The question here is at which pressure the volume per atom of W (bcc) reaches 16.05 Å³, to within 0.01 Å³. We answer it with PBE+rVV10L calculations in VASP. Only a fixed set of settings is available for the runs, namely 0, 2, 4 and 6 GPa.

At 4 GPa, the starting point, the calculation yields 15.85 Å³.

The result so far is too low. Since pressure lowers the volume per atom, the next setting should lie on the side that corrects this, so we ran 2 GPa, which gave 15.95 Å³.

From a linear estimate based on the last two runs, about 0.0 GPa should reach the target. The closest setting available is 0 GPa, giving 16.05 Å³.

This meets the target within the tolerance, and the search stops here. All together, three runs were made.